Which of 11 crystals that contain oxygen has a band gap of 4.3 eV, within 0.2 eV? The band gap is calculated for one candidate at a time, with r2SCAN in VASP 6.6.1. The formation energy of every candidate is known from earlier calculations. We list them below.

| candidate | structure | formation energy (eV/atom) |
|---|---|---|
| LaSc5Al2O12 | Cm | -3.6485 |
| ZrHfTi2O8 | C222 | -3.5714 |
| Rb2K2Br2O | I4/mmm | -1.7130 |
| TiFe2O4 | spinel | -2.1942 |
| Mg4HfSiO8 | F-43m | -3.1763 |
| TaVO5 | P-1 | -2.7668 |
| HfSi3O8 | Immm | -2.9905 |
| Mg3Ti2O7 | Cmc2_1 | -3.1789 |
| TlCuO2 | P-4m2 | -0.5652 |
| La2BiO2 | I4/mmm | -2.9820 |
| KNb2BiO6 | Fm-3m | -2.3347 |

For crystals that contain oxygen, earlier results link the formation energy and the band gap. A higher formation energy mostly means a smaller band gap. The choice of candidates follows this rule.

For Rb2K2Br2O, the first candidate, the calculated band gap is 1.3 eV. This is under the target. Next is La2BiO2, with a lower formation energy of -2.9820 eV/atom. The result is 0.0 eV. La2BiO2 does not follow the rule of thumb. Its result lies further from the target, which shows that the formation energy is not all that counts. The search continues. Since the value is too low, we move to a lower formation energy. The candidate is LaSc5Al2O12 (-3.6485 eV/atom), which gives 4.4 eV. This crystal meets the target. The search took three runs.